Finding the pressure that gives BP (zinc blende) a target mean nearest-neighbour distance

The target is a mean nearest-neighbour distance of 1.961 Å (within 0.004 Å) for BP (zinc blende). Calculations with PBE in Quantum ESPRESSO locate the required pressure. Within this study, simulations are restricted to 0, 5, 10 and 20 GPa.

Starting from 20 GPa, the result is 1.903 Å. Physical reasoning sets the next step: pressure usually brings the atoms closer together. As the value is too low, the search continues at 10 GPa and obtains 1.933 Å. Linear estimation from the last two points suggests about 0.7 GPa, so 0 GPa is run next, yielding 1.969 Å. The results at 0 GPa and 10 GPa bracket the target. At 5 GPa, between them, the value is 1.950 Å. For the target of 1.961 Å, the two neighbouring settings 0 GPa and 5 GPa give results on either side, both outside the tolerance. Closest among them is 0 GPa, with 1.969 Å. Drawing a straight line between the two results gives about 2.1 GPa.